### Which pressure gives CaSe (rock salt) the band gap we want?

Calculations with PBEsol, run in VASP, are used here to find the pressure that brings the band gap of CaSe (rock salt) to 1.68 eV within 0.01 eV. The search is confined to 0, 1, 2 and 4 GPa, as these are the only settings at which runs can be made.

Starting at 0 GPa, the calculation gives 1.88 eV.

With the first run at a limit of the range and its value too high, the remaining candidates all lie on one side. Trying 2 GPa next gives 1.78 eV.

By a linear estimate from the last two runs, the target lies near 4.0 GPa. The run at 4 GPa, the nearest setting available, gives 1.68 eV.

This lands close enough to the target of 1.68 eV, and the search stops there.